Searching crystals of space group P6/mmm for a given density of states near the Fermi level

Problem: 14 crystals of space group P6/mmm are candidates for a density of states near the Fermi level of 0.72 states/eV per atom, within 0.02 states/eV per atom. We calculate them one by one with PW91 in GPAW 26.7.0. From earlier calculations, the candidates have the following values of volume per atom.

| candidate | volume per atom (Å³) |
|---|---|
| ZrB2 | 10.25 |
| LaSi2 | 21.77 |
| HfGa2 | 17.64 |
| LaPb2 | 32.22 |
| HfB2 | 9.97 |
| TiB2 | 8.56 |
| MnB2 | 7.60 |
| ZrBe5 | 10.42 |
| ScB2 | 10.02 |
| LaGa2 | 24.25 |
| ScBe5 | 10.43 |
| HfC2 | 9.75 |
| LaCu2 | 20.98 |
| Si2Sn | 20.65 |

Earlier results for crystals of space group P6/mmm show volume per atom and density of states near the Fermi level mostly rising together: a larger volume per atom, a higher density of states near the Fermi level. The next candidate is chosen accordingly.

1. Calculating LaCu2 first yields a density of states near the Fermi level of 0.65 states/eV per atom.
2. Since the value is too low, LaSi2 follows, its volume per atom being larger at 21.77 Å³. It yields 0.71 states/eV per atom.

This crystal meets the tolerance and ends the search.